Using HSE06@PBE in GPAW, we calculate the minimum direct gap of Si4SnC5 (P3m1) at several values of the strain along [1-100] under uniaxial stress until it reaches 3.511 eV, within 0.004 eV. All structures had been relaxed with PBEsol before the properties were calculated with a different method. Here the available settings are 0, +1, +2 and +3 %, and results exist for no others.

Starting at +1 %, the result is 3.482 eV. This is too low, and with a single run it is not clear which way to go, so a second run is made at +2 %. It gives 3.452 eV. Taking the last two runs as points on a straight line puts the target at roughly 0.0 %. Running at 0 %, as near to that as the settings allow, gives 3.511 eV. The result agrees with 3.511 eV to within the tolerance, and no further runs are needed.